In this example we ask at which share of N replaced by As the lattice parameter a of BN (zinc blende) reaches 4.814 Å, within 0.060 Å. We answer the question with calculations using MACE-MPA-0+D3(BJ) in MACE 0.3.16. It should be kept in mind that runs are possible at 0, 25, 75 and 100 % and at no other settings.

A first calculation is made at 0 %. The result is 3.615 Å.

With the first run at an end of the range and its result too low, the remaining candidates lie on one side. 75 % is run next and gives 4.551 Å.

A straight line through the last two results reaches the target at about 96 %. The nearest available setting is 100 %, which gives 4.772 Å.

This lies within the tolerance, and we stop the search at this point.